Which of the crystals of three elements has the wanted maximum zone-centre phonon frequency without LO shift

Which of 10 crystals of three elements has a maximum zone-centre phonon frequency without LO shift of 326 cm⁻¹, within 10 cm⁻¹? The maximum zone-centre phonon frequency without LO shift is calculated with Stillinger-Weber in LAMMPS, one candidate at a time. The table lists the mean atomic mass of each candidate, which is already known:

| candidate | mean atomic mass (u) |
|---|---|
| ZnHg2Te3 (Imm2) | 142 |
| Hg4Se3S (P3m1) | 134 |
| Zn5Cd2Se7 (R3m) | 79 |
| Hg3SeS2 (I-4m2) | 124 |
| Zn3CdS4 (P3m1) | 55 |
| Hg3TeSe2 (P3m1) | 148 |
| Zn3Cd4S7 (Imm2) | 62 |
| Zn4HgS5 (R3m) | 62 |
| ZnHg2S3 (I-4m2) | 94 |
| CdHg5Te6 (P31m) | 157 |

For crystals of three elements, mean atomic mass and maximum zone-centre phonon frequency without LO shift mostly move in opposite directions in earlier results. A higher mean atomic mass thus points to a lower maximum zone-centre phonon frequency without LO shift. This rule is limited to crystals of three elements.

Zn3Cd4S7 is calculated first and gives 456 cm⁻¹. Above target. We move to a higher mean atomic mass and calculate Hg3SeS2, at 124 u. This gives 343 cm⁻¹. A straight line through the last two results puts the target at a mean atomic mass of about 133 u. Of the remaining candidates, Hg4Se3S comes nearest, at 134 u. It gives 335 cm⁻¹. This crystal meets the target. No further candidates are needed.